Finding a target mean nearest-neighbour distance among crystals that contain nickel

Goal: a mean nearest-neighbour distance of 2.029 Å, to within 0.020 Å. The candidates are 14 crystals that contain nickel. PBE calculations in the unnamed plane-wave code are run for one at a time.

For every candidate, the mean atomic mass is known in advance:

| candidate | structure | mean atomic mass (u) |
|---|---|---|
| Fe7NiN2 | P4/mmm | 47.8 |
| Ni7Si4 | P-6m2 | 47.6 |
| VNi4Mo | C2/m | 63.6 |
| Y4TiNi3O12 | P-1 | 38.6 |
| Ni2SiGe | P2_1/m | 54.5 |
| LaNi2SiSn | I4mm | 80.6 |
| CsRbNi2Cl6 | P-6m2 | 54.8 |
| Al3CoNiPt | C2/m | 65.6 |
| Ni3Pt2 | C2/m | 113.2 |
| Al3NiAg | P3m1 | 49.5 |
| GaNi | CsCl type | 64.2 |
| Nb3Co2Ni2Si5 | Pmm2 | 54.5 |
| Mn2Ni | I4/mmm | 56.2 |
| NiRu3Si8 | Pm-3m | 48.9 |

For crystals that contain nickel, earlier results help. When the mean atomic mass is higher, the mean nearest-neighbour distance is mostly larger as well. The choice follows this trend.

For Ni3Pt2, the first candidate, the calculation gives 2.572 Å. Too high. We move to a lower mean atomic mass and pick VNi4Mo (63.6 u). The result is 2.529 Å. The value is above the target. Next is Y4TiNi3O12, with a lower mean atomic mass of 38.6 u. It gives 2.024 Å. Close enough. This is the crystal with a result near 2.029 Å, and no more candidates are needed.